### Data on Si3SnO8 (C2): pressure and the resulting minimum direct gap

Runs with PBEsol in GPAW are used to find the pressure at which Si3SnO8 (C2) has a minimum direct gap of 3.43 eV, to within 0.03 eV. Calculations are available only at the following settings: 0, 3, 6 and 9 GPa.

The search begins at 0 GPa, which gives 3.53 eV. The search proceeds to 6 GPa and obtains 3.29 eV. This follows from the first run, made at the edge of the range, having returned too high a value, which left only one side to explore.

A linear estimate based on the last two runs gives about 2.5 GPa. Taking the nearest available setting, 3 GPa, the result is 3.38 eV. Between the adjacent settings 0 GPa and 3 GPa the result passes through the target of 3.43 eV, but neither value is within the tolerance, so no setting is found. Of the two, 3 GPa comes closest, at 3.38 eV. By linear interpolation the target corresponds to approximately 2.0 GPa.

The following table gives each of these runs in turn, in the order in which they were carried out.

| pressure (GPa) | minimum direct gap (eV) |
|---|---|
| 0 | 3.53 |
| 6 | 3.29 |
| 3 | 3.38 |